Suppose we need the maximum zone-centre phonon frequency without LO shift of Si3Ge (P-4m2) to be 488 cm⁻¹, within 1 cm⁻¹. We find the biaxial strain in the (100) plane that achieves this by calculating with r2SCAN in VASP at one setting after another. Keep in mind that the search is limited to the settings 0, +1.2, +2.4 and +3.6 %, because runs can only be carried out at these.

Our first calculation is at 0 %. The result is 495 cm⁻¹. With the starting setting at one extreme and its result too high, the remaining options all lay in one direction. Following that direction, +2.4 % was run next and gave 481 cm⁻¹. A straight line through the last two runs reaches the target at about +1.2 %. The nearest available setting is +1.2 %, which gives 488 cm⁻¹. The value is within the tolerance, which completes the search after three runs.